Among 10 crystals of four elements, the target is a mean nearest-neighbour distance of 3.0121 Å to within 0.0100 Å. Calculations use optB88-vdW in CP2K and treat one candidate at a time.

The following table gives the known mean atomic mass of every candidate.

```
candidate      structure  mean atomic mass (u)
TiWTe2S2           P-6m2                    92
Ga3In3As4P2           Cm                    76
HfSn3Se4S4            Pm                    82
Pd2SiGeS6             Cm                    51
Ge5Te2SeS2          I4mm                    76
Hf2MoSnS8           P3m1                    69
InAgAsCl      I2_12_12_1                    83
Ge2SbAsTe5          P3m1                   109
Al3AsSeS2             Cm                    43
Ti2Mo2Si5Ge3        Amm2                    54
```

Within crystals of four elements, earlier results link a higher mean atomic mass to a larger mean nearest-neighbour distance in most cases. Candidates are chosen with this in mind. We start with TiWTe2S2: 2.6220 Å. That is too low, so a crystal with a higher mean atomic mass comes next: Ge2SbAsTe5, with a mean atomic mass of 109 u. It gives 3.0118 Å. This crystal fits the requirement within the tolerance, which completes the search after two runs.